For Mn3CdTe4 (P-3m1), the pressure required for a density of 6.734 g/cm³ within 0.040 g/cm³ is located by successive optB86b-vdW runs in VASP. Calculations are available only at the following settings: 0, 1.5, 3, 4.5 and 6 GPa.

At 6 GPa, the initial calculation yields 7.503 g/cm³. The result so far is too high. Given that pressure raises the density, 3 GPa is chosen next and yields 7.109 g/cm³. Taking the last two results as linear gives about 0.1 GPa for the target. The nearest available setting is 0 GPa, with 6.721 g/cm³. This agrees with the target within the tolerance. The search ends after three runs.